Using PBE as run in GPAW, calculations are performed for Mg2PCl (R3m) at several values of the biaxial strain in the (0001) plane until its maximum zone-centre phonon frequency without LO shift lies within 1 cm⁻¹ of 393 cm⁻¹. For this question, the available settings are -2.4, -1.2, 0, +1.2 and +2.4 %. Runs at any setting in between cannot be made.

As a starting point, a run at +2.4 % yields 385 cm⁻¹. The search began at one of the two extreme settings, and the value obtained there was too low. This leaves only the settings on a single side as options, and 0 % was run next. It gave 392 cm⁻¹. This is close enough to the target to end the search, which took two runs in total.